Search among crystals that contain aluminium for a given minimum direct gap

The task is to find which of 11 crystals that contain aluminium has a minimum direct gap of 2.8 eV, within 0.2 eV. The minimum direct gap is calculated for one candidate at a time with vdW-DF in SIESTA 5.4.2. Structural relaxation was carried out separately, with PBE, before the present calculations.

As a guide, the mean atomic mass of each candidate is tabulated below.

```
candidate           mean atomic mass (u)
Al5Ga2AsN8 (P-42m)                  28.8
Al2AsP (Cm)                         40.0
YAl3O6 (C2/m)                       26.6
AlGa4As5 (Cm)                       68.0
Mg3Al2N4 (C2/c)                     20.3
Al2O3 (R-3c)                        20.4
AlInO3 (R-3c)                       38.0
YSc2AlN4 (I4/mmm)                   32.7
ScAlO3 (I4/mcm)                     24.0
AlInO3 (I4/mcm)                     38.0
AlInCdO4 (Imma)                     45.5
```

Among crystals that contain aluminium, a higher mean atomic mass has in earlier results mostly gone with a smaller minimum direct gap, and the selection is made accordingly.

For AlInCdO4, the first candidate, the calculation gave 1.6 eV. Too low. Following the rule of thumb, AlInO3 (I4/mcm) was chosen next for its lower mean atomic mass of 38.0 u, and it gave 0.8 eV. Against expectation, AlInO3 (I4/mcm) gave a result further from the target. The mean atomic mass does not account for everything, and the search goes on. As the value is too low, the search moved to a lower mean atomic mass, choosing ScAlO3 (24.0 u). The calculation gave 2.8 eV. The result matches the target of 2.8 eV, so this is the crystal that was looked for. The search took three runs.